To find the strain along [0001] under uniaxial stress that brings the band gap of MoSe2 (R3m) to 1.18 eV, within a tolerance of 0.01 eV, a sequence of LAK calculations was run with VASP. The crystal structures used here had previously been relaxed with HSE06+D3. It should be kept in mind that the available settings are limited to -2, -1, 0, +1 and +2 %.

The opening run is made at 0 % and returns 1.13 eV. The result falls short of the target, but one run alone does not reveal which way to move, so a further calculation at -2 % follows and gives 1.03 eV.

The last two results, joined by a straight line, point to a setting of about +1.0 %. The nearest one, +1 %, gives 1.18 eV. This lies within the tolerance, and the search ended there.